The search covers 12 crystals that contain silver. Band gap is calculated successively with HSE06 in the unnamed plane-wave code until a value within 0.2 eV of 4.1 eV is found. Values of the mean nearest-neighbour distance, known from earlier calculations, are:

```
candidate,structure,mean nearest-neighbour distance (Å)
AlCu2AgTe4,I-42m,2.5999
Ga2CuAgSe4,I-4,2.4566
Ga2CuAgTe2SeS,P1,2.4449
Ag3P,ReO3 type,2.4064
AgInTe2,I-42d,2.8113
Ca2AlAgTe4,I-42m,2.7693
LaAgO2,R-3m,2.1421
AgBF4,Cmcm,1.5897
Ag2HgSnSe4,I-42m,2.5981
InCuAg2,I4/mmm,2.8853
Zn2AlAgTe4,I-42m,2.6582
GaAg2BSe2S2,C2,2.1799
```

In earlier results for crystals that contain silver, mean nearest-neighbour distance and band gap mostly move in opposite directions: a larger mean nearest-neighbour distance means a smaller band gap. This informs which candidate is tried.

First calculated: Ga2CuAgSe4, with a band gap of 1.3 eV. Too low. Next candidate with a smaller mean nearest-neighbour distance: AgBF4 (1.5897 Å), result 5.3 eV. The value is too high. LaAgO2, whose mean nearest-neighbour distance is larger at 2.1421 Å, is calculated next and gives 4.2 eV. This is the crystal being searched for, and the search ends.